## Finding the biaxial strain in the (100) plane that gives YScAl2N4 (Pmm2) a chosen density

We want to know at which biaxial strain in the (100) plane the density of YScAl2N4 (Pmm2) comes to 4.741 g/cm³, allowing a deviation of 0.008 g/cm³. Calculations with PBE in VASP 6.6.1 give the answer. Keep in mind that the settings are fixed in advance. Only -2.25, -1.5, -0.75 and 0 % can be used.

A first calculation at 0 % yields 4.627 g/cm³.

We know that stretching a crystal usually lowers its density. With the current value too low, this points to -1.5 % as the next setting, which gives 4.739 g/cm³.

Since this is close enough to 4.741 g/cm³, the search is complete.